The goal is a volume per atom of 12.616 Å³ for ZrHf2SnO8 (Cmmm), within 0.020 Å³. The setting varied is the pressure. Calculations use PET-OMat-S in UPET 0.3.1. Calculations are restricted to the settings 0, 1.5, 3 and 6 GPa.

Run one uses 0 GPa. It yields 12.797 Å³. The value so far is too high. Since pressure lowers the volume per atom, the next setting is taken from the side this points to. That setting is 3 GPa. It gives 12.606 Å³. The result matches the target of 12.616 Å³ within the tolerance. No further runs are needed. Interpolation gives about 2.84 GPa as the setting for exactly 12.616 Å³.